## Finding the biaxial strain in the (001) plane that gives Hf2Ti5N7 (Immm) the density we want

Here is how I looked for the biaxial strain in the (001) plane that brings the density of Hf2Ti5N7 (Immm) to 8.78 g/cm³, within 0.02 g/cm³. All runs used GFN1-xTB in tblite 0.8.0. The setup allows runs at -3.6, -2.4, -1.2 and 0 %, but not at any other setting.

At 0 %, the first result was 8.66 g/cm³. With the current value too low, and given that stretching a crystal usually lowers its density, the sensible next step was -1.2 %. It produced 8.78 g/cm³. That was close enough, so the search ended after two runs.